### Which biaxial strain in the (001) plane gives Co2PtIr (C2/m) the wanted mean nearest-neighbour distance

The question is at which biaxial strain in the (001) plane the mean nearest-neighbour distance of Co2PtIr (C2/m) reaches 2.5960 Å, within 0.0001 Å. I answered it with PET-OMat-S calculations in UPET. Settings other than -1, 0, +1 and +2 % cannot be run.

The first run, at 0 %, gives 2.5918 Å. The value so far is too low. Since stretching a crystal usually moves its atoms apart, the next run was +1 %, which gave 2.5960 Å. That meets the target: at +1 % the value is 2.5960 Å, after two runs.